Determination of the strain along [11-20] under uniaxial stress that gives WMoTe3S (P3m1) a specified minimum direct gap

The task is to determine the strain along [11-20] under uniaxial stress at which the minimum direct gap of WMoTe3S (P3m1) reaches 1.133 eV, within 0.009 eV. This is addressed by calculations with HSEsol in VASP. The crystal structures used here had previously been relaxed with rev-vdW-DF2. Only the following settings can be evaluated: -2, -1, 0, +1 and +2 %.

The first run, at +1 %, gives 1.176 eV.

The value is too high, and one run alone does not indicate the direction of change. A second run at 0 % gives 1.223 eV.

A linear estimate from the last two runs places the target near +1.9 %. The run is therefore made at +2 %, the closest available setting, and gives 1.129 eV.

This meets the tolerance, and the search is complete after three runs.